At which share of Ge replaced by Sn does the lattice parameter a of SiGe3O8 (C2/m) reach 8.78 Å, within 0.02 Å? We answer this with rigid-ion Morse calculations in LAMMPS 22 Jul 2025. Only the settings 0, 33.3, 66.7 and 100 % can be used.

The first run, at 33.3 %, gives 8.88 Å. The value is above the target. To find the direction, we run at 100 % and get 9.19 Å. A linear estimate from the last two runs puts the target near 12 %. We run at 0 %, the closest setting, and get 8.77 Å. The target is met within the tolerance, and the search is complete.